**Finding a transverse speed of sound match among crystals of space group R3**

Goal: among 15 crystals of space group R3, find one with a transverse speed of sound of 3.04 km/s, within 0.08 km/s. Transverse speed of sound is calculated one candidate at a time with PET-OMAD-S in UPET.

Mean atomic mass is already known for all candidates:

| candidate | mean atomic mass (u) |
|---|---|
| Ge3Sn3N8 | 49.01 |
| Ba3Al3SiGe2H3 | 55.78 |
| TiAg2WO6 | 54.34 |
| Li2MoSnO6 | 32.45 |
| HfSi5C6 | 32.58 |
| Mg2HfGeSe6 | 77.36 |
| Na2TiWO6 | 37.37 |
| Co3PtSi4 | 60.53 |
| Ru3MoGe4 | 86.21 |
| Nb3V3GaGe | 71.74 |
| Ni4Si3Ge | 48.96 |
| BaSr2Al3Ge3H3 | 51.20 |
| Li2TiWO6 | 34.16 |
| Sc2AlGaSe6 | 66.04 |
| TiCd2SnO6 | 48.74 |

Earlier results for crystals of space group R3 show that a higher mean atomic mass mostly comes with a lower transverse speed of sound. This guides the choice of candidate.

1. The first crystal calculated is Ni4Si3Ge, with a transverse speed of sound of 2.24 km/s.
2. The result is below target, so HfSi5C6, with a lower mean atomic mass of 32.58 u, is next. It gives 5.01 km/s.
3. A straight line through the last two results puts the target at a mean atomic mass of about 44.23 u. Closest remaining: TiCd2SnO6 (48.74 u), giving 2.57 km/s.
4. This lies below the target. A crystal with a lower mean atomic mass is tried next: Na2TiWO6, at 37.37 u. The result is 2.97 km/s.

Target met. This crystal ends the search after four runs.